## Which of the crystals that contain magnesium has the wanted elastic constant C11

Which of 8 crystals that contain magnesium has an elastic constant C11 of 54.04 GPa, within 5.00 GPa? The elastic constant C11 is calculated for one candidate at a time with vdW-DF-C09 in SIESTA.

Earlier calculations provide the formation energy of every candidate. The table shows them.

| candidate | formation energy (eV/atom) |
|---|---|
| MgGeN2 (R-3m) | -0.74 |
| LiMg2Ag (Heusler) | -0.20 |
| MgAg (CsCl type) | -0.25 |
| LiMg2Zn (Heusler) | -0.11 |
| Mg3P2 (P-3m1) | -0.66 |
| LiMg2Ga (Heusler) | -0.19 |
| MgHgO2 (R-3m) | -1.75 |
| MgSnN2 (P3m1) | -0.52 |

In crystals that contain magnesium, formation energy and elastic constant C11 mostly move in opposite directions, according to earlier results. So a higher formation energy points to a lower elastic constant C11. This guides the choice.

The first calculation, for MgAg, gives 98.78 GPa. Since this exceeds the target, the search moves to a higher formation energy. LiMg2Ga has -0.19 eV/atom and gives 55.90 GPa. This crystal is the one sought. No further candidates need checking.